Which of 10 crystals of space group Pnnm has a density of 7.57 g/cm³ within 0.30 g/cm³ is determined by PBE calculations in SIESTA, one candidate at a time.

Known values of the mean atomic mass for the candidates:

| candidate | mean atomic mass (u) |
|---|---|
| AgAs2 | 85.90 |
| CuIrGe2 | 100.26 |
| CuPtGe2 | 100.97 |
| CrS2 | 38.71 |
| ZrMoN2 | 53.80 |
| CaF2 | 26.02 |
| RhS2 | 55.68 |
| CaBr2 | 66.63 |
| RuSb2 | 114.86 |
| CoNiSn2 | 88.76 |

Earlier results for crystals of space group Pnnm show that those with a higher mean atomic mass mostly have a higher density, which guides the choice.

First, RhS2 is calculated: 5.53 g/cm³. To raise the result, CoNiSn2 is chosen for its higher mean atomic mass of 88.76 u. It gives 8.41 g/cm³. By a straight line through the two latest results, the target lies near a mean atomic mass of 79.11 u. AgAs2, at 85.90 u, is nearest and gives 6.13 g/cm³. The search closes without a hit. Its rule and the data so far call for a mean atomic mass in the range 85.90 u to 88.76 u to reach 7.57 g/cm³. No untried candidate lies in that range. The best result, from three runs, was 8.41 g/cm³ for CoNiSn2.